Which of 9 single layers that contain oxygen has an electron affinity of 5.3 eV, within 0.2 eV? We calculate the electron affinity with HSE06@PBE in GPAW, one candidate after another. The calculations start from crystal structures relaxed with PBEsol.

Previous calculations already determine the band gap for every candidate, which the table summarises.

| candidate | band gap (eV) |
|---|---|
| SnO2 | 4.4 |
| SnSiO3 | 4.7 |
| WO2 | 2.2 |
| HfSnO3 | 4.7 |
| Zn2In2O5 | 2.9 |
| PbSeO3 | 2.1 |
| ZrHfO4 | 6.5 |
| GaClO | 2.4 |
| BiClO | 3.8 |

Among single layers that contain oxygen, a larger band gap mostly goes with a smaller electron affinity, according to earlier results. The search uses this to pick the next candidate.

1. For the first candidate, ZrHfO4, the calculation yields 2.5 eV.
2. The value falls short of the target, so we move to SnO2, whose band gap of 4.4 eV is smaller. It gives 5.3 eV.

The result matches the target within the tolerance, which identifies this crystal as the one sought.